Which of these 9 crystals with the zinc-blende structure has a band gap of 1.04 eV, within 0.10 eV? I calculated the band gap with B3LYP in PySCF 2.15.1, one candidate at a time. The crystal structures were relaxed with PBEsol before these calculations. I had the mean atomic mass for every candidate beforehand. Here it is:

| candidate | mean atomic mass (u) |
|---|---|
| BP | 21 |
| AlSb | 74 |
| BSb | 66 |
| AgCl | 72 |
| GaSb | 96 |
| HgTe | 164 |
| HgSe | 140 |
| GaN | 42 |
| InSb | 118 |

Earlier results for crystals with the zinc-blende structure show that those with a higher mean atomic mass mostly have a smaller band gap. I used this to guide the choice.

1. The first candidate is AgCl, and its band gap comes out as 2.56 eV.
2. To bring the value down I chose HgSe, with a higher mean atomic mass (140 u). It gives 0.00 eV.
3. Linear estimate: mean atomic mass of about 112 u. Nearest candidate left: InSb (118 u), result 0.27 eV.
4. Too low. I moved to GaSb, whose mean atomic mass is lower at 96 u, and got 0.99 eV.

The result for GaSb is 0.99 eV, close enough to 1.04 eV. Done after four runs.